# A survey of films with (010) faces in search of a wanted minimum direct gap

The task is to pick, from 14 films with (010) faces, a crystal with a minimum direct gap of 1.5 eV within 0.1 eV. We calculate the minimum direct gap with PBE in VASP 6.6.1, one candidate at a time. Earlier calculations give the mean nearest-neighbour distance for every candidate, as listed in the following table.

| candidate | crystal structure | film | mean nearest-neighbour distance (Å) |
|---|---|---|---|
| Al2AsP(010) | Cm | 17.9 Å | 2.39 |
| Nb2Se3(010) | P2_1/m | 5.2 Å | 2.53 |
| Ga3AsP2(010) | Imm2 | 5.9 Å | 2.39 |
| BeCd2Se2S(010) | Imm2 | 18.4 Å | 2.35 |
| LaBO3(010) | P2_1/m | 7.7 Å | 1.57 |
| YTaO4(010) | C2/c | 5.5 Å | 1.93 |
| CaF2(010) | Pmc2_1 | 16.7 Å | 2.27 |
| Al4SbAs3(010) | Cm | 6.2 Å | 2.49 |
| LaTaO4(010) | Cmc2_1 | 22.5 Å | 2.04 |
| Mg4Te3Se(010) | Cm | 9.0 Å | 2.67 |
| ZnCdHgS3(010) | Cm | 6.1 Å | 2.39 |
| ScGaN2(010) | Pmmn | 9.0 Å | 2.15 |
| In2Sb2Te5Se(010) | Cm | 8.5 Å | 2.77 |
| Nb2O5(010) | Pmmn | 6.5 Å | 1.87 |

Earlier results help here. Among films with (010) faces, those whose mean nearest-neighbour distance is larger mostly have a minimum direct gap that is smaller, and this guides the choice.

1. The first candidate is Al4SbAs3(010), and its minimum direct gap comes out as 0.3 eV.
2. Since the result is too low, we move to CaF2(010), whose mean nearest-neighbour distance of 2.27 Å is smaller. Its result is 5.8 eV.
3. Being above the target, this points to a larger mean nearest-neighbour distance, so we try Al2AsP(010) at 2.39 Å. It yields 1.5 eV.

The result agrees with 1.5 eV within the tolerance, so this is the crystal that was sought.